A target surface energy among films with (11-20) faces

I searched 10 films with (11-20) faces for a surface energy of 2.167 J/m², allowing 0.070 J/m² either way, calculating one candidate at a time with PBEsol in the unnamed plane-wave code.

For reference, this table shows the mean nearest-neighbour distance of each candidate from earlier calculations.

| candidate | crystal structure | film | mean nearest-neighbour distance (Å) |
|---|---|---|---|
| ZrHf(11-20) | WC type | 7.9 Å | 2.9902 |
| FeNiCu(11-20) | P3m1 | 6.2 Å | 2.3952 |
| Zn4HgTe2Se3(11-20) | R3m | 6.2 Å | 2.4772 |
| Al2GaIn2As5(11-20) | R3m | 8.3 Å | 2.4910 |
| SnPb2Se3(11-20) | P-3m1 | 10.7 Å | 2.8924 |
| Pb3TeSeS(11-20) | P3m1 | 10.9 Å | 2.8094 |
| Al3Cu2(11-20) | P-3m1 | 6.1 Å | 2.4761 |
| ZnAl4As4Se(11-20) | R3m | 8.0 Å | 2.4137 |
| CoCu3(11-20) | R-3m | 5.0 Å | 2.3887 |
| In4AsP3(11-20) | P3m1 | 8.4 Å | 2.5261 |

Earlier results show that, among films with (11-20) faces, a larger mean nearest-neighbour distance mostly goes with a lower surface energy. This guided which candidate I tried next.

The first candidate was ZnAl4As4Se(11-20). Its surface energy came out as 0.721 J/m². That is too low, so I moved to a crystal with a smaller mean nearest-neighbour distance: CoCu3(11-20), at 2.3887 Å. It gave 2.143 J/m². That is the crystal I was looking for: CoCu3(11-20), with 2.143 J/m², found in two runs.